### Screening crystals that contain aluminium by band gap

Among 8 crystals that contain aluminium, we search for a band gap of 4.6 eV, with a tolerance of 0.1 eV. The band gap is calculated for one candidate after another, with HSE06+D3 in VASP 6.6.1. For each candidate, the mean nearest-neighbour distance is already known from earlier calculations. The table shows these values.

\begin{tabular}{lr}
\hline
candidate & mean nearest-neighbour distance (Å) \\
\hline
AlSnPS (P3m1) & 2.420 \\
Al2Bi2Te3S3 (Pm) & 2.609 \\
AlSbCl6 (C2/m) & 2.206 \\
Mg2Al2Se5 (P-3m1) & 2.451 \\
Al2Cd2Se5 (P-3m1) & 2.489 \\
Al2SeS (Cm) & 2.352 \\
Al2Te5 (C2/m) & 2.653 \\
Al3GaTe10 (P1) & 2.652 \\
\hline
\end{tabular}

Among crystals that contain aluminium, a larger mean nearest-neighbour distance mostly goes with a smaller band gap. This is known from earlier results. It guided my choice.

First we calculate Al3GaTe10. It gives 1.2 eV.

The result is below the target. The next candidate should have a smaller mean nearest-neighbour distance. We choose AlSbCl6, at 2.206 Å. It gives 4.6 eV.

It meets the target within the tolerance. The search needed two runs to find this crystal.